Target: a density of 7.389 g/cm³ for HfSe2 (CdI2 type), within 0.020 g/cm³. Setting varied: strain along [0001] under uniaxial stress. Method: HSE06+D3 in VASP 6.6.1. Only the settings -1.5, 0, +1.5 and +3 % can be used here, so any value in between has to be judged from these runs.

A first calculation at 0 % returns 7.301 g/cm³. The current value is too low, and stretching a crystal usually lowers its density. This points to -1.5 % as the next setting. The run gives 7.403 g/cm³. That meets the target within the tolerance, which ends the search after two runs. An interpolation between the runs places an exact 7.389 g/cm³ at about -1.29 %.